Among 11 crystals that contain hafnium, we look for one whose formation energy equals −2.7066 eV/atom within 0.1000 eV/atom. VASP calculates the formation energy at the PBE level for one candidate at a time.

Each candidate's mean atomic mass is already known and appears below.

```
candidate	mean atomic mass (u)
Hf2SiSnO8 (Cmm2)	52.65
HfSiGe (F222)	93.07
Hf2Si3GeN8 (Pm)	44.71
Zr6Hf3V4Co (P6_3/mmc)	96.11
HfTi3Si4 (Pm)	54.30
Hf3Ti6Fe4As (P6_3/mmc)	80.07
HfPbO4 (Cmmm)	74.95
HfWO4 (P2/c)	71.05
ZrHf2VO8 (Pmm2)	52.26
Zr2HfGeO8 (I-4)	46.80
BaHf2SnO6 (I-42m)	70.90
```

For crystals that contain hafnium, earlier results link a higher mean atomic mass to a higher formation energy in most cases, and the search follows this trend.

We start with Zr2HfGeO8, which gives −3.0235 eV/atom.

The value undershoots, so we select Hf2SiSnO8, whose mean atomic mass of 52.65 u is higher. This gives −2.7362 eV/atom.

The result lies within the tolerance, so this is the crystal we look for, found after two runs.